We search 13 crystals that contain magnesium for a bulk modulus of 49.17 GPa, allowing 5.00 GPa. The candidates are calculated one after another with MACE-MPA-0, using MACE 0.3.16. The table below lists the formation energy of every candidate, taken from earlier calculations.

<table>
<tr><th>candidate</th><th>structure</th><th>formation energy (eV/atom)</th></tr>
<tr><td>CaMgPt6O8</td><td>Pm-3</td><td>-1.078</td></tr>
<tr><td>MgZn2Cd2S5</td><td>R3m</td><td>-0.842</td></tr>
<tr><td>Mg8ZnCdO10</td><td>C2/m</td><td>-2.497</td></tr>
<tr><td>Mg7Ta</td><td>Fm-3m</td><td>0.204</td></tr>
<tr><td>MgCdHg8Se10</td><td>P3m1</td><td>-0.357</td></tr>
<tr><td>MgZnIn4O8</td><td>F-43m</td><td>-1.846</td></tr>
<tr><td>MgZn2CuO4</td><td>Pm</td><td>-1.591</td></tr>
<tr><td>MgZn2SnO4</td><td>Pm</td><td>-1.692</td></tr>
<tr><td>Mg2CdP2</td><td>P-4m2</td><td>-0.363</td></tr>
<tr><td>Mg2Cd6Se5S3</td><td>Cm</td><td>-0.803</td></tr>
<tr><td>MgCdGe2O6</td><td>R3</td><td>-1.923</td></tr>
<tr><td>MgAg2SiSe4</td><td>I-4</td><td>-0.532</td></tr>
<tr><td>MgPbSeS</td><td>Pmm2</td><td>-0.814</td></tr>
</table>

For crystals that contain magnesium, earlier results show that formation energy and bulk modulus mostly move in opposite directions: a higher formation energy usually means a lower bulk modulus. The choice follows from this. For the first candidate, MgCdGe2O6, the calculation gives 157.33 GPa. To bring the value down, we pick a crystal whose formation energy is higher: MgCdHg8Se10, at -0.357 eV/atom. The result is 39.74 GPa. From a straight line through the two latest results, we expect the target near a formation energy of -0.483 eV/atom. The nearest remaining candidate is MgAg2SiSe4, with -0.532 eV/atom, which gives 46.99 GPa. Since this result lies within the tolerance, this crystal is the one sought.